The goal is to find the pressure that gives Na2Pb2I3Cl3 (P-4m2) a minimum direct gap of 2.034 eV, within 0.007 eV. Calculations with PBEsol+D3(BJ) in GPAW 26.7.0 are used for this. Before these calculations, all structures were relaxed with PBE. Runs are possible only at the following settings: 0, 0.5, 1 and 2 GPa.

A first run is made at 1 GPa. It gives 2.019 eV.

So far the value is too low. A single run cannot show the direction. The next run is at 2 GPa. It gives 1.927 eV.

The last change took the value further from the target. The next setting, 0 GPa, lies in the opposite direction. It gives 2.079 eV.

The last two runs define a straight line. This line reaches the target at roughly 0.59 GPa. The run at the nearest setting, 0.5 GPa, gives 2.055 eV.

The target of 2.034 eV cannot be met with the available settings. It lies between the results of the neighbours 0.5 GPa and 1 GPa. Both results are outside the tolerance. The nearest is 1 GPa, at 2.019 eV. The target would be reached at about 0.79 GPa on a straight line between them.